The aim here is to find the pressure at which Co2NiRuSi8 (P4/mmm) attains a change in volume per atom of -1.075 %, to within 0.100 %. The answer comes from calculations with PBEsol, run in VASP. Calculations are available only at the following settings: 2, 4, 6 and 8 GPa.

The search begins at 4 GPa, where the result is -2.052 %. This is too low, and a single run does not show which way to go, so a second run is made at 8 GPa. It gives -3.884 %. The two latest results, joined by a straight line, suggest about 1.9 GPa. At 2 GPa, the closest available value, the calculation gives -1.053 %. The result falls within the tolerance, which concludes the search.